Which biaxial strain in the (110) plane gives LiCl (rock salt) a band gap of 7.354 eV, to within 0.010 eV? Calculations with r2SCAN in VASP 6.6.1 are used to find out. Consider only -2, -1, 0, +1 and +2 %, since runs at any other setting are not possible here.

At 0 %, the calculation yields 7.294 eV.

Too low. To learn which way to move, a second run follows at +1 %, giving 7.159 eV.

The previous change went the wrong way. Going to the other side, at -1 %, gives 7.330 eV.

The value moved toward the target but did not reach it, so we continue to -2 %. The result is 7.358 eV.

This meets the target of 7.354 eV within the tolerance. The search ends after four runs.

The exact value 7.354 eV corresponds, by interpolation between runs, to about -1.86 %.